Which of 13 crystals that contain oxygen has a mean nearest-neighbour distance of 2.2247 Å, within 0.0300 Å? I worked through them one at a time with LAK calculations in VASP.

These are the candidates and their mean atomic mass, which I already had.

| candidate | mean atomic mass (u) |
|---|---|
| LiNiO2 (P4/mmm) | 24.41 |
| TaInO4 (P2/c) | 59.96 |
| BaTiO3 (Amm2) | 46.64 |
| W3MoO12 (I4mm) | 52.47 |
| LiGaO2 (P4/mmm) | 27.17 |
| CaH12Br2O6 (P321) | 14.67 |
| BaSn2PbO6 (Fm-3m) | 67.79 |
| ScBiO3 (R3c) | 60.39 |
| ScHO2 (Pa-3) | 19.49 |
| ZrO (rock salt) | 53.61 |
| ZnSiO3 (R3c) | 28.29 |
| NbBiO4 (I4_1/amd) | 60.98 |
| Hf2SiGeO8 (I-4m2) | 48.81 |

I chose the next candidate using a trend from earlier results: for crystals that contain oxygen, a higher mean atomic mass mostly means a larger mean nearest-neighbour distance.

The first run, on Hf2SiGeO8, gives 1.7589 Å. The value is too low, so BaSn2PbO6 is tried next for its higher mean atomic mass of 67.79 u. It gives 2.2375 Å. So this is the crystal I was looking for.